We sought the biaxial strain in the (0001) plane at which the density of Ag2AuSn (P3m1) reaches 11.665 g/cm³ within 0.006 g/cm³, using PBEsol calculations in GPAW. Calculations are available only at the following settings: 0, +0.5, +1 and +1.5 %.

The search started at 0 % with a result of 11.702 g/cm³. It is known that stretching a crystal usually lowers its density. As the value so far was too high, the search moved to +0.5 %, where the result was 11.666 g/cm³. This agrees with the target of 11.665 g/cm³ within the tolerance, and the search ends after two runs.